You want to know what biaxial strain in the (001) plane brings the in-plane stress of Cr2CdS4 (spinel) to 0.509 GPa, give or take 0.100 GPa. I find out with PBE in the unnamed code. Keep in mind that the setup allows -1, -0.5, +0.5 and +1 % and nothing else.

The first result, at +1 %, is 0.955 GPa. At this point the result is too high, and more stretching needs more tensile stress. That points to +0.5 %, and the run there gives 0.480 GPa. This meets the target 0.509 GPa within the tolerance, so no further runs are needed. By interpolation between the runs, the value would be exactly 0.509 GPa at about +0.531 %.